# Tuning the volume per atom of MoSnSe2S2 (P3m1) by biaxial strain in the (0001) plane

For MoSnSe2S2 (P3m1), the volume per atom should reach 20.49 Å³, give or take 0.03 Å³. The setting varied is the biaxial strain in the (0001) plane, and each run uses PBE+D3(BJ) in GPAW. Runs are available only at the following settings: -0.8, 0, +0.8 and +1.6 %.

The search starts at 0 %, which gives 20.69 Å³. So far the result is too high. It is known that stretching a crystal usually gives it more volume, which points the search toward -0.8 %. That run gives 20.48 Å³. The result lies within the tolerance, and the search is finished. To hit 20.49 Å³ exactly, interpolation between the runs gives a setting of about -0.762 %.